This page tracks a search for the biaxial strain in the (110) plane that brings the magnetocrystalline anisotropy energy of FeCo (CsCl type) to -0.05 meV/atom within 0.01 meV/atom, with each run done in VASP at the PBEsol level. The settings open to us are 0, +1.5, +3 and +4.5 %, and no runs are possible in between.

A first run at 0 % comes out at 0.00 meV/atom.

Since the extreme setting we began with gave a value that was too high, the search could only proceed in one direction. Running +3 % next gave -0.05 meV/atom. This lies within the tolerance of the target, so the search ends here, after two runs.